Which of the crystals that contain indium has the band gap we want

Here there are 10 crystals that contain indium, and the goal is the one whose band gap comes to 0.8 eV, within 0.1 eV. Each candidate is calculated separately with r2SCAN+rVV10, using the unnamed plane-wave code. For every candidate the mean atomic mass is already known, and here it is:

\begin{tabular}{lr}
\hline
candidate & mean atomic mass (u) \\
\hline
InF3 (R-3c) & 43.0 \\
In2Se3 (P6\_1) & 93.3 \\
LiInTe2 (chalcopyrite) & 94.2 \\
CuInS2 (chalcopyrite) & 60.6 \\
InSe (P-6m2) & 96.9 \\
InAs (zinc blende) & 94.9 \\
In3Se (Cu3Au type) & 105.9 \\
In2O3 (corundum) & 55.5 \\
InP (zinc blende) & 72.9 \\
InSb (Fm-3m) & 118.3 \\
\hline
\end{tabular}

Among earlier results for crystals that contain indium, those with a higher mean atomic mass mostly have a smaller band gap, so that is what guides the choice here.

The first candidate is In2O3, with a band gap of 1.8 eV. The result is too high, so a crystal with a higher mean atomic mass comes next: InP, with a mean atomic mass of 72.9 u. It gives 1.1 eV. The value lies above the target. A crystal with a higher mean atomic mass should help, so In2Se3 (93.3 u) is next, giving 1.5 eV. The rule of thumb let us down with In2Se3, whose result moved away from the target. The mean atomic mass is only part of the picture, and we continue. We're above the target, so we pick InSe, whose mean atomic mass of 96.9 u is higher. That gives 0.8 eV. That settles it: this crystal is the one we were looking for.